We want the biaxial strain in the (001) plane at which Fe5Co3Ni2 (Cmmm) has a density of 8.779 g/cm³, with a tolerance of 0.004 g/cm³. Each run is a PBEsol calculation in VASP. For this question, the set of allowed settings is fixed: -1, 0, +1 and +2 %.

The first setting tried is 0 %, which gives 8.824 g/cm³. At this point the result is too high. It is known that stretching a crystal usually lowers its density. Applying this, the next setting is +1 %, and the run gives 8.801 g/cm³. A linear estimate from the last two runs puts the target near +2.0 %. We use the closest available setting, +2 %. It gives 8.780 g/cm³. This result is within the tolerance, and the search ends after three runs.

All runs from this section are collected in the following table, in the order they were carried out.

| strain (%) | density (g/cm³) |
|---|---|
| 0 | 8.824 |
| 1 | 8.801 |
| 2 | 8.780 |